## The formation energy across crystals that contain aluminium and the search for a target value

The target is a formation energy of −2.860 eV/atom, within 0.100 eV/atom, among 14 crystals that contain aluminium. We evaluate the candidates singly with PBE+D3(BJ) in SIESTA. Previous calculations supply the volume per atom for each candidate, listed here.

| candidate | structure | volume per atom (Å³) |
|---|---|---|
| Al2Ga2In4Sb3As5 | Amm2 | 28.3 |
| Al4Se3S | P3m1 | 24.1 |
| AlGa2As3 | R3 | 23.3 |
| AlGaInSe2S | Cm | 25.3 |
| AlIn7P8 | P-42m | 25.2 |
| LiAlF4 | R-3m | 9.7 |
| Mg2Al3GaO8 | R-3m | 9.9 |
| AlGa3Sb4 | Cc | 29.4 |
| Al2SeS | R3m | 23.1 |
| Al3Ga3Sb4As2 | Cm | 27.2 |
| Al4Te2SeS | P3m1 | 26.7 |
| AlInBiSb | R3m | 33.9 |
| AlAgSe2 | I-42d | 24.7 |
| AlGa3In2Sb6 | P3m1 | 31.4 |

Earlier results for crystals that contain aluminium show that those with a larger volume per atom mostly have a higher formation energy. This guides the choice of candidates.

Al4Se3S comes first and gives −0.747 eV/atom. Too high. The next candidate, Mg2Al3GaO8, has a smaller volume per atom (9.9 Å³) and yields −2.847 eV/atom. That matches the target of −2.860 eV/atom, and the search stops after two runs.